Candidates with a given band gap from crystals of three elements

Among 12 crystals of three elements, one with a band gap within 0.100 eV of 3.191 eV is sought. Calculations with mBJ in VASP are run for one candidate at a time. All structures were first relaxed with PBEsol, and these relaxed structures were used here.

The mean atomic mass is already known for every candidate and is listed below.

| candidate | structure | mean atomic mass (u) |
|---|---|---|
| AlIn2As3 | Cmc2_1 | 80.2 |
| HfGeO4 | P2_12_12 | 52.5 |
| Ga2AsP | P-4m2 | 61.3 |
| Rb2SiF6 | Fm-3m | 34.8 |
| Pb2OF5 | C2/m | 65.7 |
| Si3SnO8 | Cmmm | 27.6 |
| GeSn3O8 | Cmmm | 46.4 |
| TaNbP2 | Imm2 | 84.0 |
| ZnPdF6 | R-3 | 35.7 |
| InTl2I3 | Cmmm | 150.7 |
| Sc4InN5 | C2/m | 36.5 |
| Si4GeC5 | I-4 | 24.5 |

Earlier results for crystals of three elements show that those with a higher mean atomic mass mostly have a smaller band gap. This guides the choice of candidates.

1. The first candidate is Pb2OF5, and its band gap comes out as 1.533 eV.
2. Since the value is below the target, a candidate with a lower mean atomic mass is chosen: GeSn3O8, at 46.4 u. Its result is 2.554 eV.
3. The last two results, joined by a straight line, point to a mean atomic mass near 34.4 u. Next is Rb2SiF6, whose mean atomic mass of 34.8 u is the closest remaining. The result is 11.726 eV.
4. Since the value is above the target, a candidate with a higher mean atomic mass is chosen: Sc4InN5, at 36.5 u. Its result is 1.670 eV.
5. With the result too low, ZnPdF6 follows, having a lower mean atomic mass of 35.7 u. It gives 3.177 eV.

With this result, the search has found its crystal.